Strain along the line at right angles to a shortest lattice vector under uniaxial stress as a control parameter for the band gap of CdSn3O4 (single layer)

For CdSn3O4 (single layer), the strain along the line at right angles to a shortest lattice vector under uniaxial stress is varied until the band gap comes within 0.007 eV of 1.830 eV, with each setting calculated in SIESTA 5.4.2 at the LDA level. Calculations can be performed only at -2, -1, 0, +1 and +2 %.

A first calculation at 0 % yields 1.930 eV. As the value exceeds the target and the direction of change is not yet known, a further run at -1 % is carried out. It yields 1.883 eV. A straight line through the last two runs reaches the target at about -2.1 %. The nearest available setting, -2 %, is used next and gives 1.834 eV. The target is thereby met within the tolerance, so no further runs are made.